The candidates are 14 crystals of space group I-42m, and the target is a formation energy of -0.831 eV/atom, within 0.100 eV/atom. Calculations with SevenNet-l3i5 in SevenNet 0.13.0 treat them one at a time. Earlier calculations give the mean nearest-neighbour distance of each candidate, listed in the table below.

\begin{tabular}{lr}
\hline
candidate & mean nearest-neighbour distance (Å) \\
\hline
NaScSn2O6 & 2.131 \\
BaHfAl2O6 & 2.032 \\
SrTiAl2O6 & 1.972 \\
KLaZr2O6 & 2.226 \\
CaRu2PbO6 & 2.106 \\
TiCdCu2Se4 & 2.474 \\
SrCaHf2O6 & 2.175 \\
Hg4TeS3 & 2.631 \\
LiLaSn2O6 & 2.150 \\
BaZrAl2O6 & 2.037 \\
TiAl2PbO6 & 1.985 \\
BaAg2GeS4 & 2.466 \\
MgAg2GeTe4 & 2.724 \\
SrAl2SnO6 & 2.000 \\
\hline
\end{tabular}

Among crystals of space group I-42m, a larger mean nearest-neighbour distance mostly goes with a higher formation energy, according to earlier results. The search uses this trend to pick the next candidate.

The first candidate is SrAl2SnO6, with a formation energy of -2.438 eV/atom.

Since the result falls short of the target, the next choice is TiCdCu2Se4, whose mean nearest-neighbour distance of 2.474 Å is larger. It yields -0.563 eV/atom.

A straight line through the last two results puts the target at a mean nearest-neighbour distance of about 2.406 Å. Of the remaining candidates, BaAg2GeS4 comes nearest with 2.466 Å and gives -0.787 eV/atom.

This is the crystal that matches -0.831 eV/atom, found after three runs.